**Finding the strain along [11-20] under uniaxial stress that gives SiGe (R-3m) a chosen mean nearest-neighbour distance**

For SiGe (R-3m), the mean nearest-neighbour distance is to be brought to 2.3869 Å within 0.0010 Å by choosing the strain along [11-20] under uniaxial stress. Runs use PBE in CP2K. The choice is restricted to -2, -1, 0, +1 and +2 %.

A first run is made at 0 %. It gives 2.3937 Å. The value so far is too high. Since stretching a crystal usually moves its atoms apart, the next setting is -1 %, on the side this points to. It gives 2.3888 Å. Right direction, too short a step. At -2 %, further on, the value is 2.3839 Å. The search ends without a match. -2 % and -1 % are neighbours among the available settings, and their results bracket 2.3869 Å, yet both fall outside the tolerance. The closer one is -1 %, with 2.3888 Å. Linear interpolation puts the target at about -1.4 %.